## Mean nearest-neighbour distance of AuBiAsBr (R3m) as a function of strain along [1-100] under uniaxial stress

The aim is to find the strain along [1-100] under uniaxial stress at which the mean nearest-neighbour distance of AuBiAsBr (R3m) reaches 2.8145 Å, within 0.0006 Å. This is determined with PBE+D3(BJ) calculations in VASP. Runs are available at -1.6, -0.8, 0, +0.8 and +1.6 % and at no intermediate or further settings.

The run at +0.8 % is the first and gives 2.8133 Å. Because stretching a crystal usually moves its atoms apart, a value that is too low indicates which side to search. The next setting was +1.6 %, and the result was 2.8149 Å. The target is reached at +1.6 %, where the value is 2.8149 Å. An interpolation between the runs gives about +1.400 % for exactly 2.8145 Å.